I am looking for a crystal among 11 crystals of space group Cmmm whose mean nearest-neighbour distance is 2.558 Å, give or take 0.020 Å. Each candidate is calculated separately with PBEsol in GPAW. The mean atomic mass is already known for every candidate and is listed below.

| candidate | mean atomic mass (u) |
|---|---|
| CdAg7 | 108.44 |
| YNiSi3 | 46.37 |
| Cs2Ba2BrCl5 | 79.76 |
| LuYOs4Si4 | 113.71 |
| VPF | 33.64 |
| TlAsCl4 | 70.18 |
| CrNi5 | 57.58 |
| InSbSe4 | 92.08 |
| Mg3ZnS4 | 33.32 |
| Co3Si2Ge | 50.93 |
| YNi2Pt3 | 131.92 |

Earlier results for crystals of space group Cmmm show that those with a higher mean atomic mass mostly have a larger mean nearest-neighbour distance. I used this to guide the choice.

The first candidate is CdAg7, with a mean nearest-neighbour distance of 2.867 Å.

Since the result is above the target, I picked a crystal with a lower mean atomic mass: TlAsCl4, at 70.18 u. It gives 2.570 Å.

That is within tolerance of the target, so this is the crystal the search was for.